Finding the biaxial strain in the (001) plane that gives Ni6SiGe (P4/mmm) a set volume per atom

We want to find the biaxial strain in the (001) plane at which the volume per atom of Ni6SiGe (P4/mmm) reaches 10.725 Å³, within 0.020 Å³. We answer this with calculations using PET-OMAD-S in UPET. The runs are limited to -2, -1, 0, +1 and +2 %.

The first result, at 0 %, is 10.636 Å³.

It is known that stretching a crystal usually gives it more volume. The current value is too low, so the next setting was +2 %. This run gave 10.828 Å³.

A linear estimate from the last two runs gives about +0.9 %. The closest setting we have is +1 %. The run there gives 10.734 Å³.

So the target of 10.725 Å³ is met within the tolerance. It took three runs.